The question here concerns AlNi (CsCl type): what share of Al replaced by Ge brings its mean nearest-neighbour distance to 2.5006 Å, give or take 0.0030 Å? Calculations with PET-OMat-S, carried out in UPET, provide the answer. The settings available for the runs are limited to 0, 25, 50, 75 and 100 %.

Starting at 50 %, we obtain 2.5222 Å.
The value so far lies above the target. Since one run cannot show the direction to go, we try 25 % next and obtain 2.5055 Å.
Moving further in the same direction, to 0 %, follows from the last step having come up short. The result there is 2.4992 Å.
Since this is within the tolerance, no further runs are needed, and the search ends after three runs.